Setting the onset of strong absorption of PbS (Cmcm) by varying the pressure

At what pressure does the onset of strong absorption of PbS (Cmcm) reach 2.168 eV, to within 0.009 eV? We answer this with r2SCAN+rVV10 (shifted to the HSE06 gap) calculations in VASP 6.6.1. Since calculations could be done at 0, 2, 4, 6 and 8 GPa only, the question must be answered among these values.

At 0 GPa, the starting point, the result is 2.249 eV. Starting from the end of the range gave a value that was too high. That leaves settings on one side only. With 4 GPa the result is 2.170 eV. This lies within the tolerance, so 2.168 eV counts as reached after two runs in total.